What strain along [1-100] under uniaxial stress puts the mean nearest-neighbour distance of GaTlSeS (P-6m2) at 2.5388 Å? Within 0.0006 Å is good enough. We try settings one by one with PBE+D3(BJ) in VASP 6.6.1. The choices are -2, -1, 0, +1 and +2 %. Those are the only settings we can run.

The first run is at 0 %, and it gives 2.5351 Å. Our value is too low. Because stretching a crystal usually moves its atoms apart, the next step is +1 %. It gives 2.5367 Å. Put a straight line through those two points. The target sits at roughly +2.3 %. We run +2 %, the nearest setting, and get 2.5385 Å. That is within the tolerance. We stop here.

To sum up, here are all the runs in the order we made them.

| strain (%) | mean nearest-neighbour distance (Å) |
|---|---|
| 0 | 2.5351 |
| 1 | 2.5367 |
| 2 | 2.5385 |